At which shear strain between [110] and [001] does the band gap of CdS (zinc blende) come to 2.489 eV, within 0.005 eV? We answer this with TASK calculations in GPAW 26.7.0. The crystal structures used here had been relaxed beforehand with r2SCAN. Calculations are only available at the following settings: 0, +1.5, +3 and +4.5 %.

At 0 %, the first run gives 2.553 eV. A first run at the outermost setting gave a value that was too high. The only way to go from there is toward the other end, so we tried +1.5 % next and got 2.522 eV. A linear estimate based on the last two runs gives about +3.1 %. The closest available choice is +3 %, which yields 2.487 eV. This is close enough to the target of 2.489 eV, and the search ends after three runs.